Screening crystals of space group C222 for a target formation energy

Calculations with MACE-MPA-0 in MACE, done for one candidate at a time, are used to find which of 11 crystals of space group C222 has a formation energy of −0.431 eV/atom, within 0.030 eV/atom. Listed below is the mean nearest-neighbour distance for each candidate, as found in earlier calculations.

| candidate | mean nearest-neighbour distance (Å) |
|---|---|
| In4AuPdSb4 | 2.8555 |
| Nb2MnSi6 | 2.5220 |
| AgPdSn8 | 2.8359 |
| Zr2HfTiO8 | 2.0372 |
| Al8Cu2AgPt | 2.5965 |
| CdAuSn8 | 2.9339 |
| AuPdBi4Sb4 | 2.9075 |
| Hf2CoPd3Si4 | 2.4428 |
| Al4Ni2W3 | 2.5527 |
| Ta4Al11Rh | 2.6612 |
| AlGa2P3 | 2.3820 |

Guiding the choice is a trend seen in earlier results for crystals of space group C222: a larger mean nearest-neighbour distance mostly goes with a higher formation energy. The first candidate is In4AuPdSb4, with a formation energy of −0.125 eV/atom. Too high. Moving to a smaller mean nearest-neighbour distance, the next choice is AgPdSn8 (2.8359 Å), which yields −0.106 eV/atom. Against the rule of thumb, AgPdSn8 moved the result away from the target. Clearly the mean nearest-neighbour distance is not the only factor, and the search goes on. With the value above the target, Ta4Al11Rh is tried next for its smaller mean nearest-neighbour distance of 2.6612 Å. The result is −0.368 eV/atom. The last two results, joined by a straight line, point to a mean nearest-neighbour distance of about 2.6192 Å. Taking Al8Cu2AgPt (2.5965 Å), the closest remaining, gives −0.250 eV/atom. Contrary to the rule of thumb, the result for Al8Cu2AgPt is further from the target. The mean nearest-neighbour distance alone does not settle the matter, and the search proceeds. For Nb2MnSi6, chosen for its smaller mean nearest-neighbour distance of 2.5220 Å after a result that was too high, the calculation gives −0.425 eV/atom. The target of −0.431 eV/atom is met within the tolerance by this crystal, and no further candidates are needed.